We look for a crystal with a maximum zone-centre phonon frequency without LO shift of 848 cm⁻¹, give or take 40 cm⁻¹, among 13 crystals that contain sodium. The calculations use PBEsol in VASP and are done for one candidate at a time.

From earlier calculations we already know the volume per atom of every candidate. These values are collected in the following table.

| candidate | volume per atom (Å³) |
|---|---|
| NaBiF6 (R-3) | 16.472 |
| NaSbTeSe (R3m) | 27.991 |
| Na2Mg2SbP (P4mm) | 24.042 |
| NaSbO3 (Cmcm) | 11.593 |
| NaSb (P4/mmm) | 25.357 |
| NaAlSi (P4/nmm) | 20.535 |
| NaIO2F2 (Cmcm) | 15.550 |
| K3NaSe2O8 (P-3m1) | 15.958 |
| NaYSO (P3m1) | 24.906 |
| KNaAgI3 (Pmm2) | 38.011 |
| Na2SO4 (Fddd) | 12.637 |
| NaHF2 (I4/mcm) | 9.767 |
| NaZn3 (Cu3Au type) | 16.960 |

Since earlier results for crystals that contain sodium show the maximum zone-centre phonon frequency without LO shift mostly falling as the volume per atom rises, we choose candidates with this in mind.

For the first candidate, Na2SO4, we obtain a maximum zone-centre phonon frequency without LO shift of 1101 cm⁻¹.

This is too high, so we turn to a crystal with a larger volume per atom: NaZn3, with 16.960 Å³. It gives 242 cm⁻¹.

From a straight line through the last two results we estimate a volume per atom of 13.910 Å³. The nearest candidate left is NaIO2F2, with 15.550 Å³, giving 828 cm⁻¹.

This is the crystal we were looking for, so the search ends after three runs.